Picking one of the crystals of space group Fm-3m by its longitudinal speed of sound

Among 13 crystals of space group Fm-3m, which one has a longitudinal speed of sound close to 7.1 km/s? We accept anything within 0.1 km/s. Each run is a MACE-MPA-0 calculation in MACE.

Before any run, we have the mean atomic mass of each candidate. It is listed below.

```
candidate	mean atomic mass (u)
Ca2TiReO6	41
KHf2TiO6	54
K2TaI6	113
Sr2LiReO6	46
HfTiPb2O6	74
La2AlFeO6	46
K2TaBiO6	56
CsLaTa2O6	73
BaNb2PbO6	63
K2TaVO6	41
Ba2RuSnO6	59
RuMo3	97
NaLuZr2O6	48
```

Earlier results give us a hint for crystals of space group Fm-3m. Those with a higher mean atomic mass mostly have a lower longitudinal speed of sound. We let this guide the choice. The first candidate is CsLaTa2O6. Its longitudinal speed of sound comes out at 5.5 km/s. Below target. We go to NaLuZr2O6, with its lower mean atomic mass of 48 u, and get 6.8 km/s. Too low. We move to Ca2TiReO6, whose mean atomic mass is lower at 41 u. That gives 7.1 km/s. This is close enough to 7.1 km/s. So this crystal is the one we wanted.